The following runs, performed with rVV10 in the unnamed code, seek the pressure that brings the density of H4C8N (P-1) to 1.592 g/cm³, with a tolerance of 0.010 g/cm³. Calculations are available only at the following settings: 0, 1, 2 and 3 GPa.

A first calculation at 0 GPa returns 1.440 g/cm³.

So far the result is too low. It is known that pressure raises the density. The search therefore moves to 2 GPa, which yields 1.593 g/cm³.

This is close enough to the target of 1.592 g/cm³ to satisfy the tolerance. The search therefore ends, having required two runs.